Find one of 9 films that contain tellurium whose ionisation energy is 5.0 eV, within 0.1 eV. You compute the candidates one after another using WC in SIESTA. You start from structures that were already relaxed with r2SCAN. The following table shows, for each candidate, the band gap that earlier calculations report.

| candidate | crystal structure | film | band gap (eV) |
|---|---|---|---|
| MgHgTe2(11-20) | R3m | 6.9 Å | 1.556 |
| Cd6TeS5(100) | C2 | 12.6 Å | 1.377 |
| Ge2TeSe(010) | Cm | 10.1 Å | 0.848 |
| Sc2Ge2Te4Se(010) | Cm | 5.8 Å | 1.338 |
| MgZn4Te5(11-20) | R3m | 4.3 Å | 2.316 |
| SnPb2Te2Se(11-20) | P-3m1 | 8.9 Å | 0.768 |
| Zn5Te4Se(11-20) | R3m | 6.4 Å | 1.798 |
| Ge2Sb2Te5(010) | Cm | 6.0 Å | 0.792 |
| GeSn4Te4Se(11-20) | R3m | 8.7 Å | 0.740 |

Earlier results for films that contain tellurium show that a larger band gap mostly goes with a higher ionisation energy. We use this to choose the next candidate.

For Cd6TeS5(100), the first candidate, you obtain 5.6 eV. To bring the value down, you take GeSn4Te4Se(11-20), with a smaller band gap (0.740 eV), and obtain 4.7 eV. The last two points suggest, on a straight line, a band gap of roughly 0.952 eV. Among the remaining crystals Ge2TeSe(010) is closest, at 0.848 eV. Its result is 4.9 eV. That matches the target of 5.0 eV, and the search ends after three runs.